Screening films that contain tellurium for a target electron affinity

Which of 8 films that contain tellurium reaches an electron affinity of 4.145 eV within 0.020 eV? We answer this by calculating each candidate in turn with WC in PySCF 2.15.1. The crystal structures stem from an earlier PBE relaxation.

Each candidate already has a calculated band gap, shown in the table.

| candidate | crystal structure | film | band gap (eV) |
|---|---|---|---|
| Ge4SnTe4S(010) | Cm | 4.2 Å | 0.89 |
| PbTe(110) | rock salt | 9.3 Å | 0.92 |
| Cd2TeSe(11-20) | P3m1 | 11.3 Å | 1.17 |
| Pb3TeSe2(010) | C2/m | 20.2 Å | 0.33 |
| GeSnTeS(010) | Cm | 4.2 Å | 1.04 |
| Ge2TeS(010) | Cm | 6.0 Å | 0.83 |
| Hg2TeSe(11-20) | P3m1 | 4.6 Å | 1.73 |
| Zn3TeSe2(110) | – | 12 Å, Te at the surface | 1.29 |

Among films that contain tellurium, a larger band gap mostly goes with a smaller electron affinity, according to earlier results. The search uses this to pick the next candidate.

The search starts with Zn3TeSe2(110) and yields 3.770 eV. Too low. The next candidate, Ge2TeS(010), has a smaller band gap (0.83 eV) and yields 4.147 eV. With this result the search finds its crystal and stops after two runs.